Goal: find, among 14 films with (110) faces, one with an electron affinity of 4.473 eV (±0.100 eV). Each candidate is calculated in turn with HSE06@PBE in GPAW 26.7.0. All structures had been relaxed with PBEsol before these runs.

Each candidate's band gap, from earlier calculations:

| candidate | crystal structure | film | band gap (eV) |
|---|---|---|---|
| ZrHfO4(110) | I4_1/a | 7.1 Å | 5.58 |
| BN(110) | zinc blende | 7.7 Å | 3.91 |
| LuNbO4(110) | I4_1/amd | 7.6 Å | 5.62 |
| AlN(110) | zinc blende | 10.8 Å | 3.88 |
| InN(110) | – | 11 Å, In at the surface | 0.88 |
| Na3Ag2I5(110) | – | 11 Å, Ag at the surface | 2.82 |
| ZrGeTe4(110) | Cmc2_1 | 7.7 Å | 1.18 |
| GaAlP2(110) | I-42d | 5.8 Å | 1.13 |
| MgS(110) | rock salt | 7.3 Å | 2.85 |
| ZnO(110) | zinc blende | 4.8 Å | 3.17 |
| GaPO4(110) | C222_1 | 9.9 Å | 5.81 |
| Cs2RbI3(110) | I4/mmm | 11.3 Å | 4.84 |
| MgSiAs2(110) | I-42d | 6.3 Å | 0.94 |
| ZnCl2(110) | I-42d | 9.7 Å | 5.29 |

For films with (110) faces, previous calculations show band gap and electron affinity mostly moving in opposite directions: a larger band gap, a smaller electron affinity. The choice follows from that.

First candidate Cs2RbI3(110), result 1.308 eV. Too low. A smaller band gap should help, so the next candidate is MgSiAs2(110), with a band gap of 0.94 eV. It gives 4.525 eV. That is the one, so no further candidates need to be checked.